**Screening crystals of two elements for a target density**

Among 9 crystals of two elements, the aim is to find one whose density is 5.4 g/cm³, within 0.1 g/cm³. Each candidate is calculated in turn with PBE using the unnamed plane-wave code.

Already available for all candidates is the mean atomic mass, listed here:

```
candidate         mean atomic mass (u)
AlNi (Cmmm)                         43
Sb2S (P4/mmm)                       92
TaSi5 (P6/mmm)                      54
As5Te3 (Pm-3m)                      95
BiS (P4mm)                         121
SrO (P6_3/mmc)                      52
HfB3 (P6/mmm)                       53
AuSi2 (I4_1/amd)                    84
KH (P6_3/mmc)                       20
```

Earlier results for crystals of two elements show that those with a higher mean atomic mass mostly have a higher density. This guides the choice of the next candidate. First, SrO is calculated. Its density is 4.2 g/cm³. Too low, so AuSi2 is tried next, with a higher mean atomic mass of 84 u. Its result is 5.7 g/cm³. The result is above the target. The next candidate, TaSi5, has a lower mean atomic mass of 54 u and gives 6.0 g/cm³. The result for TaSi5 does not follow the rule of thumb and lies further from the target. Other factors besides the mean atomic mass play a part, and the search goes on. Since the value is too high, the search turns to a lower mean atomic mass, choosing HfB3 (53 u). It gives 5.5 g/cm³. Since the value is within the tolerance, this crystal is the answer, and no further crystals need to be checked.